## Identification of a crystal with a given formation energy among crystals that contain scandium

Among 14 crystals that contain scandium, we seek a crystal whose formation energy equals −1.89 eV/atom to within 0.10 eV/atom. Candidates are calculated one after the other with r2SCAN, using the unnamed plane-wave code. Earlier calculations provide the volume per atom for all candidates. These values are collected below.

| candidate | structure | volume per atom (Å³) |
|---|---|---|
| Sc2In | P6_3/mmc | 23.03 |
| Y2ScAu3O6 | C2/m | 15.55 |
| LiScCo4Se8 | F-43m | 19.51 |
| Sc3InC | Pm-3m | 18.75 |
| ScCrO3 | R3c | 10.51 |
| Y2Sc5AlN8 | P4/mmm | 11.94 |
| ScGeBiTe2S2 | Pmm2 | 29.26 |
| Sc2O3 | C2/m | 12.02 |
| ScTaRu2 | Heusler | 15.85 |
| ScAl3 | Cu3Au type | 17.05 |
| ScGa2InO6 | P-3m1 | 11.25 |
| ScWO4 | Cmmm | 11.58 |
| Y2ScAl2In3N8 | Cmm2 | 12.08 |
| Sc3AlN4 | Pm-3m | 10.73 |

Within crystals that contain scandium, those with a larger volume per atom have in earlier results mostly shown a higher formation energy. The next candidate is chosen with this in mind.

1. For LiScCo4Se8, the first candidate, the calculation gives −0.65 eV/atom.
2. This is too high, so a crystal with a smaller volume per atom is taken next: Y2ScAl2In3N8, with a volume per atom of 12.08 Å³. It gives −0.90 eV/atom.
3. The result exceeds the target. The next candidate is therefore Sc3AlN4, whose volume per atom is smaller at 10.73 Å³. Its result is −1.88 eV/atom.

This is the crystal that was looked for, and the search stops here.